A target maximum atomic spin moment among films with (10-10) faces

The aim is to find, among 12 films with (10-10) faces, one whose maximum atomic spin moment comes to 0.75 μB, within 0.10 μB. I ran PBEsol in Quantum ESPRESSO 7.5 for one candidate at a time. From earlier calculations I already have the density of states near the Fermi level of every candidate. They are listed here:

| candidate | crystal structure | film | DOS within 0.2 eV of the Fermi level (states/eV per atom) |
|---|---|---|---|
| Mn5Ni2Pd3Ge5(10-10) | – | 10 Å, Ni at the surface | 0.523 |
| CoNi(10-10) | R-3m | 4.2 Å | 1.385 |
| CoPd(10-10) | R-3m | 5.3 Å | 1.174 |
| Fe5Ge3Pb2(10-10) | – | 7 Å, Pb at the surface | 0.830 |
| CrPdSb2(10-10) | P-3m1 | 3.5 Å | 0.658 |
| FeSb(10-10) | NiAs type | 13.7 Å | 1.145 |
| CdCoO2(10-10) | R-3m | 5.3 Å | 0.609 |
| NiPt(10-10) | R-3m | 6.2 Å | 1.642 |
| Fe5Ge3Sn2(10-10) | – | 7 Å, Sn at the surface | 0.864 |
| FePd(10-10) | NiAs type | 7.0 Å | 0.812 |
| Ni(10-10) | hcp | 6.4 Å | 1.922 |
| CoAg(10-10) | NiAs type | 6.9 Å | 0.866 |

In my earlier results for films with (10-10) faces, those with a higher density of states near the Fermi level mostly have a smaller maximum atomic spin moment. I used this to guide the choice, but only within films with (10-10) faces.

1. I started with Mn5Ni2Pd3Ge5(10-10), whose maximum atomic spin moment came out as 3.54 μB.
2. Too high. I picked Ni(10-10) next, with a higher density of states near the Fermi level of 1.922 states/eV per atom, and obtained 0.76 μB.

That matches the target of 0.75 μB within the tolerance, which makes this crystal the one sought. The search took two runs.